For PbSe (rock salt), the question is which share of Pb replaced by Sn brings the lattice parameter a to 5.9347 Å, within 0.0080 Å. Runs with PBEsol in GPAW settle it. For this question the available settings are 0, 25, 50, 75 and 100 %, and the answer must be drawn from among them.

Starting at 0 %, we find 6.0975 Å. The first run used a setting at one end of the available range, and its value came out too high. Only the settings on one side of it therefore remain, and the next is 50 %, which gives 6.0156 Å.

By a linear estimate from the two latest runs the target lies at about 99 %, so the next run is made at 100 %, the nearest setting available. It gives 5.9306 Å. This lies within the tolerance of the target, so the search ends after three runs.

For reference, the runs are gathered below in the sequence in which they were performed.

| share replaced (%) | a (Å) |
|---|---|
| 0 | 6.0975 |
| 50 | 6.0156 |
| 100 | 5.9306 |